**Targeting a prescribed density of TiNbSi4 (C2/m) via the biaxial strain in the (001) plane**

At which biaxial strain in the (001) plane does TiNbSi4 (C2/m) attain a density of 4.70 g/cm³ (tolerance 0.01 g/cm³)? This is addressed with PET-OMat-S calculations performed in UPET. Calculations are available only at the following settings: -0.75, 0, +0.75 and +1.5 %.

The search starts at -0.75 %, giving 4.79 g/cm³. The current value is too high. Since stretching a crystal usually lowers its density, the next run uses 0 % and gives 4.74 g/cm³. Taking the last two results as linear gives about +0.60 % for the target. The nearest available setting is +0.75 %, with 4.70 g/cm³. This lies within the tolerance, and the search ends.